The aim is to find the biaxial strain in the (001) plane at which the mean nearest-neighbour distance of TaAlCoRu (P4mm) reaches 2.5891 Å, within 0.0010 Å. This is determined by calculations with PET-OMAD-S in UPET. No settings other than -0.75, 0, +0.75 and +1.5 % are accessible to calculation.

The first run, at -0.75 %, gives 2.5709 Å. At this stage the result was too low. It is known that stretching a crystal usually moves its atoms apart. Accordingly, the search moved to +0.75 %, where the calculated value was 2.5888 Å. As this is within the tolerance of the target value, no further runs were made. The search required two runs.